### SbSeS (C2/m): pressure required for a given lattice parameter c

For SbSeS (C2/m), the lattice parameter c is to be brought to 11.163 Å, within 0.009 Å, by choice of pressure. Each run is a calculation with revPBE+D3(BJ) in CP2K. The calculations are restricted to the settings 0, 0.5, 1 and 1.5 GPa.

At 1 GPa, the first run yields 11.036 Å. With the value too low, the next setting is chosen on the side indicated by physics: pressure usually shortens the lattice parameters. This gives 0.5 GPa, with the result 11.095 Å. A line through the last two points meets the target at about -0.08 GPa. The run at 0 GPa, the nearest setting, yields 11.159 Å. This meets the target 11.163 Å within the tolerance. The search ends, having taken three runs.

The following table gives all runs in chronological order.

\begin{tabular}{lr}
\hline
pressure (GPa) & c (Å) \\
\hline
1 & 11.036 \\
0.5 & 11.095 \\
0 & 11.159 \\
\hline
\end{tabular}